### Finding the biaxial strain in the (0001) plane that gives YAlInN3 (P3m1) a desired minimum direct gap

At which biaxial strain in the (0001) plane does the minimum direct gap of YAlInN3 (P3m1) come to 1.783 eV, within a tolerance of 0.020 eV? To answer this, a series of PBEsol calculations was run in VASP 6.6.1. Calculations are available only at -3, -2, -1 and 0 %, so the answer can be given only in terms of these settings.

The first setting tried is 0 %, which gives 1.907 eV. With the first run at one end of the range producing a value that was too high, only settings lying on one side were left to examine. Of these, −1 % came next, and the result was 1.773 eV. This lies within the tolerance of the target, and the search therefore ends here. Interpolation between the calculated points places the setting for exactly 1.783 eV at about −0.93 %.